### Screening crystals that contain silver for a target bulk modulus

We look for a crystal among 13 crystals that contain silver whose bulk modulus is 49 GPa, to within 5 GPa. Each candidate is calculated in turn, using PBE in VASP. The candidates and their volumes per atom, known from earlier calculations, are shown in the table below.

| candidate | structure | volume per atom (Å³) |
|---|---|---|
| CuAgCl2 | P4/mmm | 19.8 |
| LiAlAg2 | P4/mmm | 16.0 |
| TiAlAg | P3m1 | 16.9 |
| Cs3KAg2As2 | Pm | 36.9 |
| NiAg2Pd | Pmmm | 15.4 |
| AlGaAg2Se4 | I-4 | 25.5 |
| AlAgRhRu | F-43m | 14.8 |
| TiAl2Ag | P4/mmm | 16.3 |
| AlAgSeS | I2_12_12_1 | 23.3 |
| Ag3Pd | Cu3Au type | 17.1 |
| NaLi2AgS2 | P-4m2 | 18.9 |
| Co2Ag | CdI2 type | 13.3 |
| Ta2Ag | CdI2 type | 18.3 |

The choice of candidates follows a trend seen in earlier results for crystals that contain silver. In these, a larger volume per atom usually comes with a lower bulk modulus.

The calculation for LiAlAg2 comes first. It yields 68 GPa. The value is above the target. The next candidate needs a larger volume per atom. Ta2Ag has 18.3 Å³ and gives 162 GPa. Against the trend, Ta2Ag gives a result further from the target. The search goes on, with volume per atom as a guide but not a rule. Since the value was too high, the next candidate had a larger volume per atom. This was Cs3KAg2As2, with a volume per atom of 36.9 Å³, and it gave 15 GPa. The value is below the target. The next candidate needs a smaller volume per atom. AlGaAg2Se4 has 25.5 Å³ and gives 52 GPa. This is the crystal that was looked for. No further candidates need to be checked.